Target: a density of 1.92 g/cm³, within 0.30 g/cm³, among 9 crystals of space group Fmmm. Candidates are calculated one at a time with PBE in the unnamed code.

Candidates, with mean atomic mass as already known:

| candidate | mean atomic mass (u) |
|---|---|
| Mg2C | 20.2 |
| Cu | 63.5 |
| Be | 9.0 |
| Ag | 107.9 |
| Ba | 137.3 |
| Zr | 91.2 |
| Si | 28.1 |
| Si3F2 | 24.5 |
| Y | 88.9 |

Among crystals of space group Fmmm, a higher mean atomic mass mostly goes with a higher density, according to earlier results. The search uses this.

The first candidate is Ba, with a density of 3.60 g/cm³. Above target. Zr, whose mean atomic mass is lower at 91.2 u, gives 6.42 g/cm³. The result for Zr moved away from the target, against the rule of thumb. Mean atomic mass is not all that counts. The search continues. A candidate with a lower mean atomic mass should bring the value down. The next one is Mg2C, whose mean atomic mass is 20.2 u, and it gives 2.23 g/cm³. A straight line through the last two results puts the target at a mean atomic mass of about 14.9 u. Nearest among those left: Be (9.0 u), giving 1.90 g/cm³. This crystal matches the target of 1.92 g/cm³. The search ends after four runs.